### Identification of a crystal with a given formation energy among crystals of space group I-4m2

The question considered here is which of 12 crystals of space group I-4m2 has a formation energy of 0.33 eV/atom, within 0.05 eV/atom. The formation energy is calculated for one candidate at a time with PBEsol in VASP 6.6.1.

The candidates, together with their known mean atomic mass, are as follows:

```
candidate   mean atomic mass (u)
Ga5SbN4                    52.64
Zn5TeS4                    58.27
Ga2CuPS2                   49.68
Si12GeC3                   27.86
W4SN                      130.24
LuNbSiGeO8                 41.38
Ga3SbN2                    59.82
NiCu8Pt3                   96.03
Ga2InBi2As                124.52
TaSi4Ge5                   65.64
CaCoNiP2                   43.93
Hg5Te4Se                  159.23
```

Within crystals of space group I-4m2, earlier calculations show that a higher formation energy mostly accompanies a higher mean atomic mass. Candidates are chosen with this in mind.

The first candidate is Ga2CuPS2, for which the formation energy comes out as -0.53 eV/atom.

Being too low, this result points to a crystal with a higher mean atomic mass. The choice falls on NiCu8Pt3 (96.03 u), which yields -0.09 eV/atom.

A straight line through the last two results places the target at a mean atomic mass of about 140.27 u. Of the remaining candidates, W4SN comes nearest (130.24 u), and it gives 0.35 eV/atom.

This value agrees with the target of 0.33 eV/atom within the tolerance, so this crystal is the one sought.